Choosing the share of Ge replaced by Si at which Ge2CO2 (I-4m2) attains a required mean nearest-neighbour distance

For Ge2CO2 (I-4m2), which share of Ge replaced by Si gives a mean nearest-neighbour distance of 1.7261 Å, within 0.0040 Å? We answer this with calculations in GPAW 26.7.0, using PBE+D3(BJ). Runs are possible at 0, 25, 50, 75 and 100 % and at no other settings.

We begin at 75 %, which gives 1.7361 Å. That is too high, and one run does not show which way to go, so a second run is made at 50 %. It gives 1.7468 Å. From the last two runs, a linear estimate places the target near 98 %. The run at 100 %, the nearest available, yields 1.7251 Å. This is within the tolerance of the target, and the search is complete.

For reference, the runs are gathered below in the sequence in which they were performed.

| share replaced (%) | mean nearest-neighbour distance (Å) |
|---|---|
| 75 | 1.7361 |
| 50 | 1.7468 |
| 100 | 1.7251 |